Finding the strain along [100] under uniaxial stress at which WO3 (P2_1/c) reaches a target mean nearest-neighbour distance

At what strain along [100] under uniaxial stress is the mean nearest-neighbour distance of WO3 (P2_1/c) 1.8074 Å, to within 0.0005 Å? We find out with PET-OMAD-S calculations in UPET 0.3.1. Runs are possible only at -2.4, -1.6, -0.8 and 0 %.

At 0 %, the first result is 1.8044 Å. The first run uses the setting at one end of the range and gives a value that is too low. Only settings on one side remain, so -1.6 % comes next. It gives 1.8073 Å. With this result inside the tolerance, the search ends. It takes two runs in all.